### Choosing the strain along [001] under uniaxial stress for a wanted maximum zone-centre phonon frequency without LO shift of AlGaB2N4 (Amm2)

Target: a maximum zone-centre phonon frequency without LO shift of 942.57 cm⁻¹ for AlGaB2N4 (Amm2), within 0.40 cm⁻¹. The strain along [001] under uniaxial stress is varied in PBEsol runs with VASP 6.6.1. Settings are limited to -2, -1, 0, +1 and +2 %.

First run at 0 %: 939.76 cm⁻¹. Too low. One run gives no direction, so the second is at −1 %, giving 941.60 cm⁻¹. Moving further in the same direction, to −2 %, gives 942.77 cm⁻¹. The target, 942.57 cm⁻¹, is reached within tolerance, so the search ends here after three runs. By interpolation between runs, the value 942.57 cm⁻¹ falls at about −1.83 %.